The goal is to find the strain along [100] under uniaxial stress that brings the uniaxial stress of TiAl (P4/mmm) to -1.58 GPa, with a tolerance of 0.30 GPa. Each run is a PBE calculation in CP2K 2026.2. You can only run the calculation at the following settings: -2, -1, +1 and +2 %.

Our first run is at +1 %. The result is 1.52 GPa. We move to -1 %, since the value so far is too high and more stretching needs more tensile stress. This run gives -1.68 GPa. We are within the tolerance now, so the search stops here after two runs. By interpolation, the setting for exactly -1.58 GPa is about -0.94 %.